**Finding the strain along [100] under uniaxial stress at which Si2GeSnO8 (Immm) reaches a wanted band gap**

At which strain along [100] under uniaxial stress does the band gap of Si2GeSnO8 (Immm) reach 2.211 eV, within 0.010 eV? We answer this with PBE calculations in GPAW 26.7.0. We used structures previously relaxed at the r2SCAN level. Runs can be performed at -2, -1, 0, +1 and +2 %, but not at any intermediate setting.

Our first run is at -2 % and gives 2.508 eV. The first run used an end setting of the range and gave a value that is too high, so only settings on one side remain. We therefore continue with -1 %, which gives 2.436 eV. By a linear estimate the target lies near +2.1 %. The nearest setting we can use is +2 %, which gives 2.212 eV. This lies within the tolerance, which completes the search.